Calculations with PBEsol in Quantum ESPRESSO, carried out for one candidate at a time, are used to find which of 10 crystals of space group P3m1 has a minimum optical phonon frequency of 45.3 cm⁻¹ within 2.0 cm⁻¹.

Values of bulk modulus for the candidates, obtained in earlier calculations, are collected in the table below.

| candidate | bulk modulus (GPa) |
|---|---|
| MgBeCdS3 | 65 |
| Zn2CdS3 | 71 |
| In3SbAsP | 52 |
| Al4AsP3 | 83 |
| Si5Sn | 79 |
| Zn3HgSeS3 | 69 |
| Cd3TeSeS | 50 |
| Ga2BP3 | 100 |
| Zn2HgTe2Se | 51 |
| TaVN | 266 |

The choice of candidates rests on a trend seen in earlier results for crystals of space group P3m1, where a higher bulk modulus mostly comes with a higher minimum optical phonon frequency. The initial calculation, for Zn3HgSeS3, yields 29.2 cm⁻¹. As the result falls short of the target, the next candidate has a higher bulk modulus. This is Al4AsP3, at 83 GPa, which gives 65.7 cm⁻¹. A result above the target calls for a crystal with a lower bulk modulus. The next candidate, Zn2CdS3 (71 GPa), gives 45.3 cm⁻¹. The result matches the target of 45.3 cm⁻¹ within the tolerance, so this is the crystal that was looked for.